Which of the crystals that contain indium has the wanted effective electron mass

We search 12 crystals that contain indium for one with an effective electron mass of 0.057 mₑ, within 0.010 mₑ. Each candidate is calculated separately with RPBE in GPAW. All crystal structures had been relaxed with PBEsol before these calculations.

Here is the minimum direct gap of each candidate, taken from earlier calculations.

| candidate | minimum direct gap (eV) |
|---|---|
| Ga2InAsP2 (P3m1) | 0.87 |
| AlInAs2 (R3m) | 0.72 |
| AlInP2 (P3m1) | 1.78 |
| In2SeS (Pmn2_1) | 1.40 |
| AlInBN3 (P2_1) | 2.59 |
| NaInCl4 (R-3m) | 2.47 |
| YAlInN3 (P2_1) | 2.31 |
| AlGaInP3 (P3m1) | 1.28 |
| Ga3InO6 (Cm) | 2.09 |
| AlGaIn2O6 (R3) | 2.46 |
| Al5Ga2InSb2As6 (Pm) | 0.74 |
| AlGa3In2N6 (P31m) | 1.36 |

In crystals that contain indium, a larger effective electron mass mostly goes with a larger minimum direct gap, according to earlier results. This guides the search. We calculate In2SeS first and get 0.224 mₑ. Since the result is too high, the next candidate has a smaller minimum direct gap: AlInAs2, at 0.72 eV, giving 0.059 mₑ. That is the crystal we were after. The search ends.